The task is to find, among 14 crystals of 5 elements, a crystal with a bulk modulus of 85.95 GPa to within 7.00 GPa. Each candidate is calculated in turn with SevenNet-l3i5 in SevenNet. Values of the mean nearest-neighbour distance from earlier calculations are available for all candidates and appear in the table that follows.

```
candidate      structure  mean nearest-neighbour distance (Å)
Zn2Cd2Te2SeS        Amm2                                 2.56
AlGa2InSb2As2         Cm                                 2.57
ScAlGaInO6            Cm                                 1.88
ZnCd3Te2SeS           Pm                                 2.60
TaNbIr4Mo2Si4         Pm                                 2.47
Al2GaIn5As2P6         Cm                                 2.49
SrLi2TaNbO7       P4/mmm                                 2.06
TaV2MoCN3           P3m1                                 2.13
AlGa2In2As4P          Cm                                 2.49
Na2Pb6BiSbO12        R-3                                 2.21
BaSrScTaO6         F-43m                                 2.20
AlGaIn4As4P2          P1                                 2.49
AlGa4SbAsP3           Cm                                 2.42
ScAlGaInO6            R3                                 1.97
```

The choice of candidates was guided by earlier results for crystals of 5 elements, in which a larger mean nearest-neighbour distance mostly came with a lower bulk modulus.

The first candidate is ZnCd3Te2SeS, whose bulk modulus comes out as 42.80 GPa.

Since the result lies below the target, we turn to a crystal with a smaller mean nearest-neighbour distance, namely Al2GaIn5As2P6 (2.49 Å), which yields 58.82 GPa.

This is too low, so a crystal with a smaller mean nearest-neighbour distance comes next: AlGa4SbAsP3, whose mean nearest-neighbour distance is 2.42 Å. It gives 65.05 GPa.

Following a linear estimate of about 2.19 Å for the mean nearest-neighbour distance, we choose BaSrScTaO6, the closest remaining candidate at 2.20 Å, and obtain 149.31 GPa.

This is too high, so a crystal with a larger mean nearest-neighbour distance comes next: Na2Pb6BiSbO12, whose mean nearest-neighbour distance is 2.21 Å. It gives 66.63 GPa.

The guiding rule, applied to the results gathered so far, narrows the mean nearest-neighbour distance of the wanted crystal to the range from 2.20 Å to 2.21 Å. None of the candidates left to try falls within it, so the screening stops short of its aim, the nearest value being the 66.63 GPa found for Na2Pb6BiSbO12.